At what pressure does the lattice parameter c of LaMnSbO (P4/nmm) reach 9.55 Å, to within 0.03 Å? This is answered with a series of r2SCAN calculations in the unnamed plane-wave code. No intermediate settings are available, as runs are limited to 0, 2, 4 and 6 GPa.

At 0 GPa, the initial run yields 9.61 Å. At this point the result is too high. It is known that pressure usually shortens the lattice parameters, so the search moves to 2 GPa, obtaining 9.46 Å. No setting meets the tolerance. The target of 9.55 Å lies between the results for the neighbouring settings 0 GPa and 2 GPa, but neither is close enough. The nearer is 0 GPa, at 9.61 Å. A straight line between the two results reaches the target at about 0.8 GPa.